Search among crystals that contain magnesium for a target band gap

From 14 crystals that contain magnesium, a crystal with a band gap of 0.9 eV, within 0.2 eV, is to be found. Candidates are calculated singly with HSE06@PBE in GPAW 26.7.0. Structures relaxed beforehand with r2SCAN were used. The following table gives the mean atomic mass of each candidate, known in advance.

| candidate | mean atomic mass (u) |
|---|---|
| Mg3HgS4 (P3m1) | 50.22 |
| LaYMgO4 (I4mm) | 45.16 |
| Mg2SiO4 (spinel) | 20.10 |
| MgZnCdO3 (P1) | 41.68 |
| MgZnO2 (R3m) | 30.42 |
| CaMg2Sb2 (P-3m1) | 66.44 |
| Ba2MgB2O6 (R-3m) | 37.87 |
| Mg3ZnCd2O6 (P1) | 38.26 |
| MgCd2Te2Se (P3m1) | 97.22 |
| MgHg3S4 (Pm) | 94.29 |
| MgZnCdTeSe2 (Cmc2_1) | 81.27 |
| CaMg2As2 (P-3m1) | 47.71 |
| Mg3ZnS4 (Cm) | 33.32 |
| MgZnCdHg3Te6 (P1) | 130.79 |

In choosing among the candidates, use is made of the observation that, for crystals that contain magnesium, a higher mean atomic mass mostly goes with a smaller band gap.

First, MgZnCdO3 is calculated. Its band gap is 2.6 eV. Since the value is too high, CaMg2Sb2 is calculated next for its higher mean atomic mass of 66.44 u. The result is 1.5 eV. A straight line through the last two points meets the target at a mean atomic mass of about 79.95 u. The nearest remaining crystal is MgZnCdTeSe2 (81.27 u), which gives 1.9 eV. Contrary to the rule of thumb, MgZnCdTeSe2 lies further from the target, which shows that the mean atomic mass alone does not decide. The search goes on. Since the value is too high, MgCd2Te2Se is calculated next for its higher mean atomic mass of 97.22 u. The result is 1.6 eV. Too high. A higher mean atomic mass is chosen next, that of MgZnCdHg3Te6 (130.79 u), which yields 0.9 eV. This matches 0.9 eV within the tolerance, so the search is concluded with this crystal.